Here is how I found the biaxial strain in the (010) plane at which MnNiB2P2 (Pm) has a density of 5.06 g/cm³, to within 0.02 g/cm³. All runs were done with MACE-MPA-0 in MACE. Runs are possible only at -2.4, -1.2, 0, +1.2 and +2.4 %, so that is the set of settings to choose from.

At 0 %, the first calculation came out at 5.18 g/cm³. The value so far was too high, and since stretching a crystal usually lowers its density, the next setting had to lie on the side that corrects this. I chose +2.4 %, which gave 5.03 g/cm³. The results at 0 % and +2.4 % lie on either side of the target, so I ran +1.2 %, which sits between them. It came out at 5.11 g/cm³. The search ended without a match. The target of 5.06 g/cm³ lies between the results for the neighbouring settings +1.2 % and +2.4 %, but neither comes within the tolerance. +2.4 % is the closer one, giving 5.03 g/cm³. Interpolating linearly between the two, the target would be reached at about +2.0 %.

Below is the full list of those runs, kept in the order in which they were made.

| strain (%) | density (g/cm³) |
|---|---|
| 0 | 5.18 |
| 2.4 | 5.03 |
| 1.2 | 5.11 |